Matching a wanted mean nearest-neighbour distance among crystals that contain oxygen

To find which of 13 crystals that contain oxygen reaches a mean nearest-neighbour distance of 1.5978 Å, to within 0.0200 Å, the candidates go through CHGNet 0.3.0 calculations in the chgnet package one at a time. We already have the mean atomic mass of each crystal, as listed here.

```
candidate,mean atomic mass (u)
Sr2VGaO6 (Fm-3m),39.2
HfWO5 (Pm),63.2
La2TiCoO6 (Fm-3m),48.1
Nd2CuO4 (I4/mmm),59.4
Cu2P2O7 (C2/m),27.4
HfTiO4 (P-4m2),48.4
Ca2As2O7 (C2/m),31.1
Y2BiSbO7 (Imma),56.4
TiZnO3 (Imma),32.2
FeCuC2O6 (R-3),23.9
TiAu2MoO6 (P4/mmm),63.4
Cd3WPb3Sb2O14 (P321),70.0
BaSrZr2O6 (Fm-3m),50.3
```

A pattern from earlier results for crystals that contain oxygen helps here: those whose mean atomic mass is higher mostly have a mean nearest-neighbour distance that is larger.

The first candidate is Nd2CuO4, with a mean nearest-neighbour distance of 2.1204 Å. The result lies above the target. We move to a crystal with a lower mean atomic mass, FeCuC2O6 (23.9 u), and get 1.4672 Å. A straight line through the last two results puts the target at a mean atomic mass of about 31.0 u. Of the crystals left, Ca2As2O7 comes nearest, at 31.1 u, and gives 1.8275 Å. A straight-line estimate from the last two runs calls for a mean atomic mass of around 26.5 u. Next comes Cu2P2O7, the nearest remaining candidate at 27.4 u, which gives 1.6116 Å. This crystal meets the target, and the search stops here.